The aim is the pressure at which CdTe (zinc blende) has a volume per atom of 34.2 Å³, to within 0.2 Å³. Calculations use r2SCAN in VASP 6.6.1. Runs are restricted to 0, 1.5, 3 and 4.5 GPa, and the search is confined to these settings.

A first run at 0 GPa yields 35.3 Å³. It is known that pressure lowers the volume per atom. Because the current value is too high, the next run used 3 GPa and obtained 33.1 Å³. A linear estimate puts the target at roughly 1.5 GPa, so the next run is at 1.5 GPa, the closest setting. It gives 34.1 Å³. Since the result is within the tolerance, the search ends.

The table below lists every run described above, in the order in which they were made.

| pressure (GPa) | volume per atom (Å³) |
|---|---|
| 0 | 35.3 |
| 3 | 33.1 |
| 1.5 | 34.1 |